### The biaxial strain in the (001) plane at which NaLi2CuO2 (I4mm) reaches a given in-plane stress

This part of the data set asks at which biaxial strain in the (001) plane the in-plane stress of NaLi2CuO2 (I4mm) reaches -2.848 GPa, within 0.300 GPa. The answer comes from calculations with PBEsol in VASP 6.6.1. The settings covered by the runs are -3, -1.5, +1.5 and +3 %. No other settings can be checked with this data.

The search starts at +1.5 %, where the result is 1.247 GPa.

So far the value is too high. It is known that more stretching needs more tensile stress. This points to -1.5 % as the next setting, and the run there gives -1.388 GPa.

A straight line through the last two runs reaches the target at about -3.2 %. The nearest available setting is -3 %, which gives -2.923 GPa.

The run at -3 % gives -2.923 GPa, which meets the target of -2.848 GPa. In all, three runs were made.